To find the biaxial strain in the (001) plane that brings the density of Ba2TaFeO6 (P4/mmm) to 7.50 g/cm³ (tolerance 0.01 g/cm³), we ran a series of PET-OMat-S calculations in UPET. Within this study, runs can be made at -3, -2, -1 and 0 % and at no other setting.

The first run, at 0 %, gives 7.27 g/cm³. At this stage the result was too low. It is known that stretching a crystal usually lowers its density, so −2 % was chosen next, giving 7.42 g/cm³. At −3 %, the setting closest to the linear estimate of −3.1 %, the result is 7.50 g/cm³. No further settings were tried, as this value falls within the tolerance. The search thus required three runs.